### Tuning the minimum direct gap of PtSnSe4 (P2/m) by biaxial strain in the (100) plane

The question considered here is the biaxial strain in the (100) plane at which PtSnSe4 (P2/m) attains a minimum direct gap of 0.746 eV, with a tolerance of 0.020 eV. Calculations with r2SCAN+D3(BJ), carried out in GPAW, are used to answer it. Calculations are available only at -0.5, 0, +0.5 and +1 %.

At 0 %, the starting point, the calculation gives 0.865 eV. This is above the target. As a single run does not show which direction to take, a second run is made at +1 %. It gives 0.705 eV. The target lies between the results at 0 % and +1 %, so the next run is made at +0.5 %, between the two. It gives 0.786 eV. Although 0.746 eV lies between the results for +0.5 % and +1 %, which are adjacent among the available settings, both results lie outside the tolerance. The best available setting is therefore +0.5 %, with 0.786 eV. Linear interpolation between the two gives approximately +0.75 % as the point where the target would be met.

All runs are listed in the following table in the order of their execution.

| strain (%) | minimum direct gap (eV) |
|---|---|
| 0 | 0.865 |
| 1 | 0.705 |
| 0.5 | 0.786 |